# Searching crystals of space group Cmmm that contain sulfur for one with the wanted density

To find a crystal with a density of 4.2 g/cm³ (within 0.1 g/cm³) among 12 crystals of space group Cmmm that contain sulfur, I ran PBEsol calculations in the unnamed code, one candidate after another.

Here are the candidates with their mean atomic mass, which we already know:

| candidate | mean atomic mass (u) |
|---|---|
| TaNb3S8 | 59.68 |
| Pb6Te4SeS | 155.39 |
| TiNbS4 | 44.84 |
| Sb4TeSO4 | 71.07 |
| CaSnS2 | 55.73 |
| SnPb3S4 | 108.57 |
| W2MoS9 | 62.68 |
| NbSbS4 | 57.15 |
| GaIn3S4 | 67.80 |
| Ta2S5 | 74.60 |
| TaVS5 | 56.03 |
| Ba2CoCu2SeSO2 | 67.08 |

Past results for crystals of space group Cmmm that contain sulfur show the mean atomic mass and density rising together for the most part, with a higher mean atomic mass generally meaning a higher density. That shaped the order of the search.

The first candidate was SnPb3S4, with a density of 7.2 g/cm³. With the result too high, I turned to CaSnS2, which has a lower mean atomic mass (55.73 u), and obtained 4.0 g/cm³. Fitting a straight line to the last two results gives a mean atomic mass of 59.03 u or so for the target. Among the rest, TaNb3S8 is closest at 59.68 u, and its value came to 5.0 g/cm³. That is too high, so the next candidate had a lower mean atomic mass: TaVS5, at 56.03 u. It gave 3.0 g/cm³. With the result too low, I turned to NbSbS4, which has a higher mean atomic mass (57.15 u), and obtained 4.2 g/cm³. So this is the crystal in question, and the search ended after five runs.